The band gap of Li2GePbS4 (I-4) should come to 1.22 eV (tolerance 0.01 eV). The biaxial strain in the (001) plane is varied, and each setting is calculated with PBEsol in VASP. The available settings are -3, -2, -1 and 0 %, and no others can be run.

First run at -1 %: 1.18 eV. The value is below the target. To learn the direction, -3 % is tried next and gives 1.10 eV. Drawing a straight line through the two latest results points to roughly 0.0 %. At 0 %, the nearest setting, the value is 1.22 eV. Target reached, and the search ends after three runs.